The question is which of 17 crystals that contain sulfur has a density within 0.1 g/cm³ of 5.1 g/cm³. PW91 calculations in VASP are done for one candidate at a time. Each candidate is listed below with its known mean atomic mass.

```
candidate             mean atomic mass (u)
Ge3TeSeS (Cm)                         76.1
Mg2SeS (F-43m)                        39.9
Zn2CdHgS4 (P3m1)                      71.5
Mg3SeS2 (P3m1)                        36.0
Zn3TeSeS (P3m1)                       72.5
GaCuSeS (I2_12_12_1)                  61.1
TiS2 (fluorite)                       37.3
Mg2SeS (P-4m2)                        39.9
HgS (zinc blende)                    116.3
NaLiGa2S4 (I-4)                       37.2
Mg2SeS (Ima2)                         39.9
CdHgS2 (P-4m2)                        94.3
MgCdSeS (R3m)                         61.9
GeS (rock salt)                       52.3
KYS2 (R-3m)                           48.0
Na2S (antifluorite)                   26.0
AlGaS3 (R3c)                          38.6
```

Earlier results for crystals that contain sulfur show that those with a higher mean atomic mass mostly have a higher density. This was used to guide the choice. Starting with Mg2SeS (Ima2), the calculated density is 2.7 g/cm³. Because the result is too low, Ge3TeSeS is calculated next, as its mean atomic mass of 76.1 u is higher. It gives 5.1 g/cm³. This is the crystal being searched for, and the search ends after two runs.